Task: find the strain along [11-20] under uniaxial stress at which the minimum direct gap of WS2 (P6_3/mmc) reaches 1.719 eV, within 0.010 eV. Calculations use PBE in CP2K. All geometries come from a prior relaxation with PBE+D3(BJ). Results can be obtained only for 0, +1, +2 and +3 %.

At 0 %, the first calculation gives 1.850 eV. The first run used a setting at the end of the range. Its result was too high. Only settings on one side remain. The next run uses +2 %. It gives 1.741 eV. The change helped but fell short. A run further out, at +3 %, gives 1.682 eV. No setting meets the tolerance. The target 1.719 eV lies between the results for +2 % and +3 %, two neighbouring settings. Neither is close enough. The nearest is +2 %, with 1.741 eV. A straight line between the two results reaches the target at about +2.4 %.